The lattice parameter a of Co2NiRuSi8 (R3m) as a function of the pressure

The target is a lattice parameter a of 3.7297 Å for Co2NiRuSi8 (R3m), with a tolerance of 0.0020 Å. The setting to be varied is the pressure. All runs use r2SCAN in VASP 6.6.1. Calculations are available only at the following settings: 0, 2.5, 5 and 7.5 GPa.

We begin at 0 GPa. The result is 3.7765 Å. So far the result is too high. It is known that pressure usually shortens the lattice parameters. The search therefore moves to 2.5 GPa. The value there is 3.7598 Å. A straight line through the two latest results suggests about 7.0 GPa. Since 7.5 GPa is the nearest setting, we run there. It gives 3.7293 Å. That value falls within the tolerance, and the search stops here.